Task: find which of 11 crystals that contain boron has a minimum direct gap of 3.949 eV, within 0.200 eV. The minimum direct gap is calculated for one candidate at a time with PBE+D3 in CP2K.

Values of mean atomic mass, available for all candidates, are given in the following table.

```
candidate          mean atomic mass (u)
BAs (zinc blende)                    43
AlGaBP3 (P3m1)                       33
BAsO4 (I-4)                          25
AlBAs2 (P3m1)                        47
AlB3N4 (R3m)                         14
AlBPN (P3m1)                         21
BPO4 (I-4)                           18
In2BP3 (I-4m2)                       56
InB6N7 (Fmm2)                        20
BP (wurtzite)                        21
BP (zinc blende)                     21
```

Earlier results for crystals that contain boron show that those with a higher mean atomic mass mostly have a smaller minimum direct gap. This guides the choice of candidates. First candidate: BAs. Calculated minimum direct gap: 3.309 eV. Since the result is below target, AlGaBP3 is chosen for its lower mean atomic mass of 33 u. It gives 1.038 eV. Against the rule of thumb, the result for AlGaBP3 increased the distance to the target. Mean atomic mass does not account for everything, so further candidates are calculated. Since the result is below target, AlB3N4 is chosen for its lower mean atomic mass of 14 u. It gives 4.071 eV. The search ends here with this crystal. Total: three runs.